# How to search crystals that contain nitrogen for a target band gap

We have 12 crystals that contain nitrogen, and we want to find one with a band gap of 2.3 eV, within 0.1 eV. The band gap is calculated with PBE+D3(BJ) in CP2K, one candidate at a time. The atomic positions and cell shapes come from an earlier relaxation with PBE. The following table gives the mean atomic mass of each candidate. These values are known before the search begins.

```
candidate    structure  mean atomic mass (u)
Al2Ga2AsN3        P3m1                  38.8
AlCu2IN2         I-4m2                  51.5
ZnSnN2          Pca2_1                  53.0
Si3N4             P31c                  20.0
Ga5AsP3N            Cm                  53.0
SiGeN2O           P2_1                  28.9
Ge2N2O          Cmc2_1                  37.9
Cs2Zn3N2O       P6/mmm                  63.2
BaSrZn2N2F2     P2_1/m                  52.7
Si2GeN4         spinel                  26.4
SiGe3N4O2           P1                  33.4
AlGa2N3             Cc                  34.7
```

Among crystals that contain nitrogen, a higher mean atomic mass mostly goes together with a smaller band gap, as earlier results show. This gives us a useful hint for choosing the next candidate.

The first candidate is Ga5AsP3N. Its band gap comes out as 0.2 eV. Too low, so next comes AlGa2N3 with a lower mean atomic mass of 34.7 u, giving 2.3 eV. This falls within the tolerance, so the search is complete after two runs, and this crystal is our answer.